I wanted to find which of 12 crystals of three elements has a maximum zone-centre phonon frequency without LO shift of 636 cm⁻¹, within 30 cm⁻¹, calculating the maximum zone-centre phonon frequency without LO shift for one candidate at a time with PBEsol in VASP. Earlier calculations provide the mean nearest-neighbour distance for all candidates. I list them here.

```
candidate          mean nearest-neighbour distance (Å)
Cs2SiF6 (Fm-3m)                                 2.0342
LiAuS2 (Pnnm)                                   2.4400
FeCoPt (Imm2)                                   2.5514
TiInAu2 (Heusler)                               2.8405
ZrSiS (P4/nmm)                                  2.5867
ZrTaC2 (P4/mmm)                                 2.2647
Hf4CN (Cmmm)                                    2.2307
ZrSi2C3 (P6_3mc)                                1.9376
SiGeO4 (I4_1md)                                 1.7906
GaNi2As (Pmc2_1)                                2.3291
TlSbI4 (Cmmm)                                   3.0565
RbTlO2 (R-3m)                                   2.4562
```

To choose among the candidates, I rely on earlier results for crystals of three elements, which show that those with a larger mean nearest-neighbour distance mostly have a lower maximum zone-centre phonon frequency without LO shift.

My first calculation was for TlSbI4. It gave 148 cm⁻¹. To bring the value up, I picked GaNi2As, with a smaller mean nearest-neighbour distance (2.3291 Å), and got 284 cm⁻¹. Since the value falls short of the target, I took SiGeO4, whose mean nearest-neighbour distance is smaller at 1.7906 Å. The result was 878 cm⁻¹. By a linear estimate from the last two results, the target corresponds to a mean nearest-neighbour distance near 2.0100 Å. The closest candidate left is Cs2SiF6, at 2.0342 Å. It gave 710 cm⁻¹. Linear estimate: mean nearest-neighbour distance of about 2.1415 Å. Nearest remaining candidate: Hf4CN, 2.2307 Å. Result: 640 cm⁻¹. This is the crystal the search was meant to find, and no further candidates need checking.